## Biaxial strain in the (001) plane needed for a chosen volume per atom in MnFe2Ni3 (P2/m)

The volume per atom of MnFe2Ni3 (P2/m) should come to 11.6 Å³, within 0.1 Å³. I search over the biaxial strain in the (001) plane, with PBE in VASP 6.6.1. My choice is limited to 0, +1, +2 and +3 %.

Starting point +2 %. Result: 11.9 Å³. Current result: too high. Because stretching a crystal usually gives it more volume, the next setting is +1 %. It gives 11.8 Å³. The last step went the right way, only not far enough. At 0 % the result is 11.6 Å³. This is close enough to 11.6 Å³. The search ends after three runs.

The runs described above, in the order they were made:

\begin{tabular}{lr}
\hline
strain (\%) & volume per atom (Å³) \\
\hline
2 & 11.9 \\
1 & 11.8 \\
0 & 11.6 \\
\hline
\end{tabular}